Finding the right biaxial strain in the (100) plane for a chosen in-plane stress in Al4AsP3 (Pm)

We look for the biaxial strain in the (100) plane that gives Al4AsP3 (Pm) an in-plane stress of 1.24 GPa, within 0.20 GPa. Each run is a PBEsol calculation in VASP 6.6.1. Runs were possible at a fixed set of settings only. These were -1.5, -0.75, +0.75 and +1.5 %.

A first calculation at +1.5 % gives 2.35 GPa. The search tries -0.75 % next and gets -1.23 GPa. The reason for this choice is simple. The value was too high, and more stretching needs more tensile stress. A linear estimate from the last two results points to about +0.80 %. We run the closest setting, +0.75 %, and get 1.19 GPa. The value is within the tolerance. No further runs are needed.